The aim was to identify the share of Cd replaced by Zn at which LiCdAs (half-Heusler) has a bulk modulus of 53.64 GPa, within 0.50 GPa. To this end, PET-OMAD-S calculations were carried out with UPET. No runs are possible at settings other than 0, 25, 50, 75 and 100 %.

The search was started at 0 %, where 47.89 GPa was found. The first run was performed at an end of the range of settings and fell short of the target. The remaining candidates therefore lay on one side only, and the calculation was repeated with 50 %, giving 53.53 GPa. This is within the tolerance, and the search was therefore ended.